The search looks among 10 crystals of space group Cm that contain oxygen for one with a band gap of 3.244 eV, within 0.090 eV. Each candidate is calculated in turn with PBE+D3 in CP2K 2026.2. The crystal structures had been relaxed with PBEsol before these calculations.

The table lists the candidates with their known mean atomic mass.

```json
[
  {"candidate": "AlGaO3", "mean atomic mass (u)": 28.94},
  {"candidate": "MgZn3CdO5", "mean atomic mass (u)": 41.28},
  {"candidate": "MgZnO2", "mean atomic mass (u)": 30.42},
  {"candidate": "MgZnCd3O5", "mean atomic mass (u)": 50.69},
  {"candidate": "Zn3CdO4", "mean atomic mass (u)": 46.57},
  {"candidate": "MgZn2Cd2O5", "mean atomic mass (u)": 45.99},
  {"candidate": "MgZn4O5", "mean atomic mass (u)": 36.58},
  {"candidate": "Mg2ZnCdO4", "mean atomic mass (u)": 36.30},
  {"candidate": "MgZn3O4", "mean atomic mass (u)": 35.56},
  {"candidate": "Mg4Zn3O7", "mean atomic mass (u)": 28.95}
]
```

Earlier results for crystals of space group Cm that contain oxygen suggest a rule. A higher mean atomic mass mostly comes with a smaller band gap. Candidates were chosen with this in mind.

First, MgZn3CdO5 is tried. It gives a band gap of 0.697 eV.

This is too low. A crystal with a lower mean atomic mass is next. This is AlGaO3, with a mean atomic mass of 28.94 u. It gives 3.223 eV.

This crystal is the one sought. The search needed two runs in total.